**A search over crystals of space group P31m for a target minimum direct gap**

We have 10 crystals of space group P31m. We want one with a minimum direct gap of 0.4 eV, give or take 0.1 eV. Each candidate is calculated separately with PBE in VASP.

One thing is known in advance: the mean atomic mass. This table gives it for each candidate.

```
candidate   mean atomic mass (u)
AlGa5N6                       38
Zn6Te3SeS2                    77
Al5GaSb6                      78
Mg5ZnO6                       24
Al5GaAs6                      55
B6Sb5N                        57
Al5GaP6                       33
Si5SnC6                       28
HfTi2Si3C6                    36
Al5GaN6                       24
```

Among crystals of space group P31m, earlier results link the two properties. A higher mean atomic mass mostly comes with a smaller minimum direct gap. That guides the next choice.

Take Mg5ZnO6 first. It gives 2.9 eV. The result is too high, so the next mean atomic mass should be higher. Zn6Te3SeS2 has 77 u. It gives 0.3 eV. That result falls inside the tolerance. The search ends here with this crystal, after two runs.